At which pressure does the mean nearest-neighbour distance of TaCoRhRu (Pmmm) come to 2.675 Å, within 0.002 Å? This is answered with calculations in SIESTA, using PBE. Calculations are available only at 0, 2.5, 5 and 7.5 GPa.

The search starts at 0 GPa. The result is 2.688 Å.

The last value was too high. It is known that pressure usually brings the atoms closer together. We therefore try 5 GPa. With this setting the result is 2.672 Å.

Between 0 GPa and 5 GPa the value crosses the target. The next setting, 2.5 GPa, lies in that range. It yields 2.680 Å.

The search ends without a match. The target 2.675 Å falls between the results of the neighbouring settings 2.5 GPa and 5 GPa. Neither lies within the tolerance. The best of the two is 5 GPa, at 2.672 Å. Interpolating linearly, the target would be reached near 4.1 GPa.